One at a time, 9 crystals that contain tin are examined with PBEsol in Quantum ESPRESSO 7.5 to find a crystal whose minimum direct gap comes to 3.48 eV, within 0.10 eV.

Earlier calculations provide the formation energy of each candidate, as listed below.

```
candidate            formation energy (eV/atom)
ZrSnPb2O6 (P4/mmm)                       −1.980
Ca3Ti2SnO9 (P4/mmm)                      −2.846
KCaNbSnO6 (F-43m)                        −2.385
MgSnO3 (R32)                             −2.126
SiGeSnN4 (Pm)                            −0.352
MoSnS4 (I-4)                             −0.302
Sr3HfSnO7 (I4mm)                         −2.881
CsRbSnF6 (P3m1)                          −2.770
Cd2SnPb2S5 (R3m)                         −0.527
```

For crystals that contain tin, earlier work suggests a general tendency: where the formation energy is higher, the minimum direct gap is mostly smaller. The search makes use of this.

1. The first candidate is Ca3Ti2SnO9, whose minimum direct gap comes out as 2.40 eV.
2. With the value below the target, Sr3HfSnO7 is chosen for its lower formation energy of −2.881 eV/atom. Its result is 3.43 eV.

This crystal fulfils the requirement, and no further candidates need to be examined.